Our target is a lattice parameter b of 5.951 Å for Ti3VO8 (C2/m), with a tolerance of 0.020 Å. The setting we vary is the share of Ti replaced by Hf, and each run uses PET-OMat-S in UPET 0.3.1. Only the settings 0, 33.3, 66.7 and 100 % can be used for runs.

A first run at 33.3 % yields 6.105 Å. The result lies above the target. A second run at 66.7 % is needed to find the direction, and it gives 6.220 Å. Moving that way made things worse, so the next run is at 0 %, on the opposite side. It yields 5.946 Å. With that, the target is reached within the tolerance and the workflow stops. An interpolation between the runs puts the exact value of 5.951 Å at about 1.0 %.